A prescribed Fermi velocity for CuSn (NiAs type) and the pressure required to reach it

Calculations with LDA, performed with Elk, are used to establish at which pressure the Fermi velocity of CuSn (NiAs type) comes to 11.685 ×10⁵ m/s within 0.007 ×10⁵ m/s. The crystal structures had been relaxed beforehand with PBEsol. The settings open to calculation are restricted to 0, 3, 6 and 9 GPa.

At 0 GPa, the first run yields 11.630 ×10⁵ m/s. The first run was made at the outermost setting available, and the value it gave lies below the target. Only settings on one side therefore remain, and the next run is made at 6 GPa, which gives 11.733 ×10⁵ m/s. From a straight line through the two most recent results, the target is expected at about 3.2 GPa. At 3 GPa, the closest setting available, 11.682 ×10⁵ m/s is obtained. This is within the tolerance, and the search ends.